Which of 12 crystals that contain gallium has a Young's modulus of 61.39 GPa, within 8.00 GPa? We calculate Young's modulus for one candidate at a time, at the MACE-MPA-0 level with MACE 0.3.16. Earlier calculations give the mean nearest-neighbour distance of each candidate, as listed below.

```
candidate,structure,mean nearest-neighbour distance (Å)
Al2Ga3InSb4As2,Cm,2.589
Sc3AlGaInN6,Cm,2.166
GaBi2SbTe6,Cm,2.914
AlGa3In4N8,Pm,1.998
GaIn2AsP2,Imm2,2.475
La3GaN4,Pm-3m,2.579
Al3GaInN5,R3m,1.925
GaIn2N3,Immm,2.230
Ga3SbP2,Imm2,2.428
Al2GaIn3As4P2,C2,2.495
GaFe6Ge2,P-62m,2.464
GaCuS2,R-3m,2.210
```

The choice of candidates relies on a trend from earlier results for crystals that contain gallium: a larger mean nearest-neighbour distance mostly goes with a lower Young's modulus.

The calculation for Al2GaIn3As4P2 comes first and returns 74.32 GPa. A larger mean nearest-neighbour distance is needed, and Al2Ga3InSb4As2 (2.589 Å) is calculated next, returning 66.95 GPa. This crystal is the one sought, and the search ends after two runs.